The target is a band gap of 0.6 eV, with a tolerance of 0.1 eV, among 9 crystals that contain antimony. Each candidate is calculated separately with PBE in FLEUR. The crystal structures were relaxed with r2SCAN beforehand, and these calculations use those geometries. For each candidate the mean atomic mass is already available, as listed here.

```
candidate   structure  mean atomic mass (u)
Na3SbS4         I-43m                 39.87
AuPd2SnSb        P3m1                130.06
AlIn2SbP2       I-4m2                 73.39
La4BiSb3        Pm-3m                141.24
La2BeSb2Te      P-6m2                109.66
Na4PtRuSb4       C2/m                 87.52
Ga3InSb4        P-43m                101.38
AlIn2SbP2        Imm2                 73.39
Na3Sb           Fm-3m                 47.68
```

The choice follows a trend seen in earlier results for crystals that contain antimony: those with a higher mean atomic mass mostly have a smaller band gap.

The search begins with AlIn2SbP2 (Imm2), which gives 0.3 eV. To bring the value up, the next candidate has a lower mean atomic mass: Na3Sb (47.68 u). The result is 0.5 eV. This is close enough to 0.6 eV, and the search ends here after two runs.